We look for the biaxial strain in the (0001) plane at which Ta4VN5 (P-6m2) has a density of 13.32 g/cm³. A difference of 0.04 g/cm³ is allowed. The runs use PBEsol in VASP. Only a fixed set of settings can be used. These are -1.6, -0.8, 0, +0.8 and +1.6 %.

The first setting is 0 %. It gives 13.68 g/cm³.

With the value too high, and knowing that stretching a crystal usually lowers its density, we choose +0.8 %. This run gives 13.51 g/cm³.

A straight line through the last two runs reaches the target at about +1.69 %. The nearest available setting is +1.6 %. It gives 13.33 g/cm³.

It is within the tolerance. So three runs were enough to reach the target.

Each run is shown below, in the order in which it was made.

| strain (%) | density (g/cm³) |
|---|---|
| 0 | 13.68 |
| 0.8 | 13.51 |
| 1.6 | 13.33 |